**Finding the pressure that gives RuPBr (P-6m2) a chosen mean nearest-neighbour distance**

The question is which pressure brings the mean nearest-neighbour distance of RuPBr (P-6m2) to 2.563 Å, within 0.001 Å. Calculations with rVV10 in VASP 6.6.1 answer it. The available settings are 0, 0.5, 1 and 1.5 GPa. No others can be run.

At 0 GPa, the first result is 2.574 Å. So far the result is too high. Since pressure usually brings the atoms closer together, the next setting is 0.5 GPa. It gave 2.571 Å. The linear estimate from the last two runs is about 1.83 GPa. The closest setting on offer is 1.5 GPa. The result is 2.564 Å. The result lies within the tolerance. No further runs are needed.